# Biaxial strain in the (0001) plane as a control on the in-plane stress of CdH2O2 (P-3m1)

I now ask what biaxial strain in the (0001) plane brings the in-plane stress of CdH2O2 (P-3m1) to 1.36 GPa, allowing a tolerance of 0.10 GPa. To find out, I carried out a series of MACE-MPA-0+D3(BJ) calculations in MACE. The available data are limited to the settings -1, -0.5, +0.5 and +1 %.

At +0.5 %, the starting point, the result is 0.71 GPa. It is known that more stretching needs more tensile stress. With the current value too low, this points me towards +1 %, where the result is 1.42 GPa. That is close enough to 1.36 GPa, and the search is complete.